Among 14 crystals that contain tellurium, I'm looking for one whose longitudinal speed of sound comes to 3.605 km/s, within 0.030 km/s. Method: optB88-vdW in CP2K, one candidate per run. We already have the volume per atom for all candidates from earlier calculations:

<table>
<tr><th>candidate</th><th>volume per atom (Å³)</th></tr>
<tr><td>InCuTe2 (I-42d)</td><td>31.95</td></tr>
<tr><td>HgPbTe2 (R-3m)</td><td>33.09</td></tr>
<tr><td>SnPbTeS (P4/mmm)</td><td>31.52</td></tr>
<tr><td>KLaTe2 (R-3m)</td><td>38.95</td></tr>
<tr><td>CsLaTe2 (R-3m)</td><td>43.63</td></tr>
<tr><td>PdTe (NiAs type)</td><td>22.89</td></tr>
<tr><td>GeSn2Te2Se (P-3m1)</td><td>30.55</td></tr>
<tr><td>LiTaTe2 (P6_3/mmc)</td><td>23.20</td></tr>
<tr><td>Cd4TeSe3 (P-43m)</td><td>31.57</td></tr>
<tr><td>ZrSiTe (P4/nmm)</td><td>23.19</td></tr>
<tr><td>SnPb3Te4 (Pm-3m)</td><td>35.88</td></tr>
<tr><td>Cd4Te3S (Pm-3m)</td><td>27.37</td></tr>
<tr><td>LaTlTe2 (R-3m)</td><td>38.66</td></tr>
<tr><td>PdTe (zinc blende)</td><td>28.62</td></tr>
</table>

For crystals that contain tellurium, previous results show the longitudinal speed of sound is mostly lower where the volume per atom is larger. We use this to pick the next candidate.

The first run is for KLaTe2: 3.273 km/s.

Too low. Going to a smaller volume per atom, I picked InCuTe2 (31.95 Å³), which gives 3.439 km/s.

A linear estimate from the two most recent results suggests a volume per atom of approximately 24.95 Å³. The nearest remaining candidate is LiTaTe2, with 23.20 Å³, which yields 3.602 km/s.

That is the one. Finished after three runs.